We look for the share of Te replaced by Se at which MgZnCd2Te4 (I-4) has a density of 5.264 g/cm³, within 0.010 g/cm³. The runs use PBEsol in the unnamed code. Runs can be carried out at 0, 25, 50, 75 and 100 % and at no other setting.

First run: 0 %, result 5.305 g/cm³. The first run lies at a limit of the range, and its result is too high. Only one direction is left. The run at 25 % gives 5.263 g/cm³.

The result lies within the tolerance, and the search stops here, after two runs. Interpolation between the runs gives about 24.4 % for exactly 5.264 g/cm³.